We look for the strain along [0001] under uniaxial stress at which the mean nearest-neighbour distance of FeCoPd (P3m1) reaches 2.4517 Å, within 0.0030 Å, using PBEsol in VASP 6.6.1. We can run at -2, -1, 0, +1 and +2 % only.

A first run at 0 % returns 2.4835 Å. Next comes -1 %, chosen because stretching a crystal usually moves its atoms apart and the value so far is too high. This run gives 2.4674 Å. The linear estimate from the last two runs is about -2.0 %. At -2 %, the nearest setting available, the result is 2.4522 Å. That is close enough to the target of 2.4517 Å, and the search stops here.